# Finding a crystal with a chosen formation energy among crystals that contain tungsten

Which of 9 crystals that contain tungsten has a formation energy of −0.424 eV/atom, within 0.030 eV/atom? The formation energy is calculated with LDA in VASP 6.6.1, one candidate at a time. Earlier calculations give the mean nearest-neighbour distance of each candidate, listed below.

```
candidate,mean nearest-neighbour distance (Å)
MgWS4 (P2/c),2.310
VWSi4 (F222),2.480
TiAl6W (P4/mmm),2.661
W2TeSe3 (P3m1),2.551
Ni2W (Cmcm),2.492
ZrWGe (Ima2),2.653
NbGa4Fe2WGe4 (I-42m),2.505
HfVW2N2 (P4mm),2.119
TiNiWMo (F-43m),2.626
```

The choice is guided by earlier results for crystals that contain tungsten: in these, a larger mean nearest-neighbour distance mostly accompanies a higher formation energy. For the first candidate, TiNiWMo, the formation energy is found to be −0.065 eV/atom. Since the result is too high, VWSi4 is chosen next for its smaller mean nearest-neighbour distance of 2.480 Å. The result is −0.430 eV/atom. This matches the target of −0.424 eV/atom within the tolerance, so the search is complete.